Among 15 crystals that contain aluminium, which one has a shear modulus of 22.2 GPa, within 3.0 GPa? SevenNet-0 calculations in SevenNet are run for one candidate at a time. From earlier calculations, the candidates have the following values of formation energy.

| candidate | structure | formation energy (eV/atom) |
|---|---|---|
| AlInPd | half-Heusler | −0.4957 |
| TiNbAl2Ru4 | P4/mmm | −0.7131 |
| AlGa4PN4 | Imm2 | −0.3791 |
| Nb2Al5Cu2Rh5 | P4mm | −0.6997 |
| GaAlN2 | P3m1 | −0.9888 |
| TaNb2Al7Co2 | Cm | −0.3209 |
| Al2Pt8Te | P4/mmm | −0.5404 |
| Al2GaSb2As | P3m1 | −0.2569 |
| MgAlGaSe4 | I-4 | −0.9016 |
| NaAlTe2 | P3m1 | −0.5654 |
| Al4CuIr | I422 | −0.5162 |
| Zn2Al3 | C2/m | 0.0157 |
| BeAl2Ni3 | P-3m1 | −0.5897 |
| TiAlO3 | R3c | −2.8700 |
| Al2GaInSiO8 | Cm | −2.3635 |

For crystals that contain aluminium, earlier results indicate that the shear modulus is mostly lower where the formation energy is higher. The search uses this to decide which candidate to try. The search starts with GaAlN2. The result is 97.1 GPa. Too high, so the search moves to a higher formation energy. Al2GaSb2As has −0.2569 eV/atom and gives 19.7 GPa. This crystal meets the target. Done.